The mean nearest-neighbour distance of Ga3InN4 (Pm) is to be brought to 1.9885 Å, within 0.0003 Å, by adjusting the strain along [010] under uniaxial stress. Each setting is calculated with PBE using VASP 6.6.1. Calculations are available only at the following settings: -2, -1, 0, +1 and +2 %.

Starting at 0 %, the result is 1.9854 Å. The next run uses +1 % and gives 1.9877 Å. This choice follows from the value so far being too low, since stretching a crystal usually moves its atoms apart. The change was in the right direction but too small. Going on to +2 % gives 1.9885 Å. That is close enough to 1.9885 Å, and no further runs are made. In total three runs were needed.